Selection of a crystal with a required density from crystals with the antifluorite structure

The aim is to identify, among 11 crystals with the antifluorite structure, one whose density equals 2.174 g/cm³ within 0.300 g/cm³. Each candidate is calculated separately in CP2K 2026.2 using LDA. The values of the mean atomic mass, known beforehand for all candidates, are given in the table below.

```
candidate,mean atomic mass (u)
Cs2Te,131.1
K2Te,68.6
Na2S,26.0
Hg2Sn,173.3
Na2Te,57.9
Cu2O,47.7
Mg2Sb,56.8
Na2Se,41.7
Hg2Ge,157.9
Rb2Te,99.5
Ca2Ge,50.9
```

Earlier results for crystals with the antifluorite structure show that those with a higher mean atomic mass mostly have a higher density. This trend guides the choice of the next candidate. The first candidate is Cu2O, whose density comes out as 7.488 g/cm³. That is too high, so the next candidate has a lower mean atomic mass: Na2S, at 26.0 u. It gives 1.980 g/cm³. This crystal therefore meets the target of 2.174 g/cm³ within the tolerance and is the one sought.